Among 10 films that contain sulfur, the one with a surface energy of 0.55 J/m², within 0.01 J/m², is sought. Candidates are calculated one after another with r2SCAN+D4, using the unnamed code. Values of mean nearest-neighbour distance from earlier calculations are available for all candidates and are given below.

```
candidate          crystal structure    film  mean nearest-neighbour distance (Å)
Cd2SeS(110)                    I-42d   8.4 Å                               2.5168
Zn2Cd2SeS3(11-20)                R3m   6.0 Å                               2.3702
Ga4CdBi4S(010)                   R3m   4.4 Å                               2.5901
KAuS(100)                       Cmcm   9.4 Å                               2.6038
ZnBe3TeSe2S(010)                  Cm  15.2 Å                               2.2055
MgCdS2(11-20)                   P3m1   4.0 Å                               2.3922
Cu2SiS3(110)                  Cmc2_1   5.4 Å                               2.1411
CaCu2S2(11-20)                 P-3m1   3.8 Å                               2.3242
AgGaS2(110)                    I-42d  18.0 Å                               2.3196
Ag2S3(100)                      Fdd2  12.0 Å                               2.2251
```

In selecting candidates, use was made of the observation that films that contain sulfur with a larger mean nearest-neighbour distance mostly have a lower surface energy, according to earlier results.

1. The first candidate is Zn2Cd2SeS3(11-20), with a calculated surface energy of 0.57 J/m².
2. The result lies above the target, so MgCdS2(11-20), whose mean nearest-neighbour distance is larger at 2.3922 Å, is calculated next. It yields 0.55 J/m².

This crystal is therefore the one sought.